# Poisson's ratio of Mg2Si (antifluorite) as a function of share of Mg replaced by Ca

This section finds the share of Mg replaced by Ca giving Mg2Si (antifluorite) a Poisson's ratio of 0.226, within 0.001, using PBE calculations in VASP 6.6.1. The data set contains runs at 0, 12.5, 50 and 100 % and at no other settings.

The first run, at 12.5 %, gives 0.201. The result is too low. A second point at 0 % is needed to establish the direction. It gives 0.172. Wrong direction. Next run at 50 %, on the opposite side: 0.224. The value moved toward the target but did not reach it, so 100 % is tried next. It gives 0.227. The result matches 0.226 within the tolerance. The search ends after four runs. An exact value of 0.226 corresponds, by interpolation, to about 83.3 %.

For reference, the complete list of runs follows, ordered by time of execution.

| share replaced (%) | Poisson's ratio |
|---|---|
| 12.5 | 0.201 |
| 0 | 0.172 |
| 50 | 0.224 |
| 100 | 0.227 |